At which biaxial strain in the (110) plane does the volume per atom of Co2SiO4 (spinel) come to 9.60 Å³, within 0.01 Å³? We settle this by calculations with PBEsol in Quantum ESPRESSO. Calculations are available only at the following settings: 0, +0.8, +1.6 and +2.4 %.

Starting at 0 %, the result is 9.36 Å³. The value so far is too low. Since stretching a crystal usually gives it more volume, the next setting to try is +1.6 %, which gives 9.51 Å³.

Drawing a straight line through the two most recent results, the target lies at roughly +2.56 %. At the nearest setting, +2.4 %, the result is 9.59 Å³. This is within the tolerance, so the search ends here after three runs.

To summarise the procedure, the runs are set out below in the order in which they were carried out.

```
strain (%)  volume per atom (Å³)
0                           9.36
1.6                         9.51
2.4                         9.59
```